Among 9 crystals that contain sodium, we look for one that reaches a maximum zone-centre phonon frequency without LO shift of 443 cm⁻¹, within 70 cm⁻¹, calculating each candidate with PET-OMat-S in UPET 0.3.1. The table below lists the volume per atom of every candidate, taken from earlier calculations.

```
candidate	structure	volume per atom (Å³)
NaAg2BN2	I4/mmm	14.7
Na4Mg2CS2	P4/mmm	20.7
BaNa2Si4	Ima2	26.8
NaSmS2	P4/mmm	23.1
NaAgH2S2	Pccm	20.7
NaScInHg	P4/nmm	23.3
Na6GeS	P-6m2	26.0
NaLiMg2Pd2H6	P-3m1	12.1
Na6LiAgS4	C2/m	23.5
```

The choice follows a trend from earlier results for crystals that contain sodium: those with a larger volume per atom mostly have a lower maximum zone-centre phonon frequency without LO shift.

For NaAgH2S2, the first candidate, the calculated maximum zone-centre phonon frequency without LO shift is 2612 cm⁻¹.

The result lies above the target. We therefore turn to BaNa2Si4, whose volume per atom of 26.8 Å³ is larger, and obtain 487 cm⁻¹.

The crystal thus fulfils the condition, and the search ends after two runs.